## Finding the strain along [0001] under uniaxial stress that gives Li2TaNbO6 (R-3) a wanted mean nearest-neighbour distance

For Li2TaNbO6 (R-3), we look for the strain along [0001] under uniaxial stress that brings the mean nearest-neighbour distance to 2.0033 Å, within 0.0004 Å. Each setting is calculated with PBE, using VASP 6.6.1. The calculations are limited to 0, +1.5, +3 and +4.5 %, and no other settings are possible.

Run 1 is at 0 %. It gives 1.9982 Å. The value so far is too low. Since stretching a crystal usually moves its atoms apart, the next setting should lie on the side that corrects this, so the next run uses +3 %. It gives 2.0034 Å. Since this lies within the tolerance, the setting is accepted and the search ends. Between the runs, an interpolation puts the exact value of 2.0033 Å at about +2.94 %.